Among 9 films with (110) faces, we looked for an electron affinity of 0.9 eV to within 0.1 eV, calculating one candidate at a time with PBE+D3(BJ) in VASP 6.6.1. Structure relaxation had been done in advance, with PBEsol.

Values of band gap for all candidates were available from earlier calculations:

| candidate | crystal structure | film | band gap (eV) |
|---|---|---|---|
| KF(110) | rock salt | 9.4 Å | 4.7 |
| TlCuSe2(110) | I-42d | 8.3 Å | 0.2 |
| In2SbAs(110) | – | 9 Å, Sb at the surface | 0.7 |
| GeSn(110) | zinc blende | 4.3 Å, H-capped | 1.5 |
| Na2BrCl(110) | P4/mmm | 11.5 Å | 4.7 |
| Sn2SeS3(110) | Imm2 | 10.5 Å | 0.7 |
| CsRbCl2(110) | P4/mmm | 10.1 Å | 4.6 |
| AgAsPI(110) | Pmm2 | 5.5 Å | 0.4 |
| CdGeAs2(110) | I-42d | 8.4 Å | 0.6 |

The choice followed earlier results for films with (110) faces, in which a larger band gap was mostly accompanied by a smaller electron affinity.

We started with CsRbCl2(110), which gave 1.1 eV. The value was above the target. We moved to a larger band gap and took KF(110) (4.7 eV), which gave 0.9 eV. That matched the target of 0.9 eV, and no further crystals were checked.